The aim is to identify, among 10 crystals that contain nickel, one with a shear modulus of 51.3 GPa (within 0.7 GPa), calculating candidates one after another with EAM in LAMMPS. Each candidate's volume per atom has been obtained in earlier calculations. The values are summarised in the following table.

```
candidate	volume per atom (Å³)
Co4Ni8PdPt (P2/m)	11.6
Ni2Mo (P6_3/mmc)	12.8
NiCu2Au (P2/m)	13.0
Co2NiPt3 (Cmmm)	12.8
Al2Ni3Pt3 (Pmmm)	13.4
CoNiCu2 (Imm2)	11.5
CoNiCu2 (P4mm)	11.4
Al5CoNi4 (P4/m)	11.4
Co2NiCu (Imm2)	11.3
NiPd3 (C2/c)	14.0
```

Since, for crystals that contain nickel, a larger volume per atom has mostly been found together with a lower shear modulus, this trend served as a guide for the choice.

The first candidate is CoNiCu2 (P4mm), with a calculated shear modulus of 64.1 GPa. As the value is above the target, Co2NiPt3 is chosen next for its larger volume per atom of 12.8 Å³, and it gives 62.6 GPa. Too high. A crystal with a larger volume per atom is chosen, NiPd3 (14.0 Å³), and gives 51.3 GPa. Because this result lies within the tolerance, this crystal is the one sought, identified after three runs.